# Screening crystals that contain oxygen by density

Which of these 15 crystals that contain oxygen has a density of 3.39 g/cm³, within 0.20 g/cm³? We find out by running LDA in VASP 6.6.1 on one candidate at a time.

Here is the mean atomic mass for all the candidates, known before we begin:

| candidate | structure | mean atomic mass (u) |
|---|---|---|
| ZrSiO4 | I4_1/amd | 30.6 |
| Pb2O | Pn-3m | 143.5 |
| BaTiO3 | R3m | 46.6 |
| Cu3O2 | I4/mmm | 44.5 |
| BaBiO3 | cubic perovskite | 78.9 |
| LaGaO3 | cubic perovskite | 51.3 |
| KGeO3 | cubic perovskite | 31.9 |
| MgO2 | R-3m | 18.8 |
| Li3Ti2O4 | C2/m | 20.1 |
| PbTiO3 | P4mm | 60.6 |
| LaBeO3 | cubic perovskite | 39.2 |
| Ta2O5 | Pmmm | 63.1 |
| MnO2 | rutile | 29.0 |
| KZrO3 | cubic perovskite | 35.7 |
| KTeO3 | cubic perovskite | 42.9 |

For crystals that contain oxygen, earlier results tell us something useful: when the mean atomic mass is higher, the density is mostly higher too. So we let the mean atomic mass steer the search.

We start with LaBeO3, and its density comes out at 6.86 g/cm³. That lands too high. We choose MgO2, which has a lower mean atomic mass of 18.8 u, and get 3.28 g/cm³. That matches what we want, so this crystal is our answer.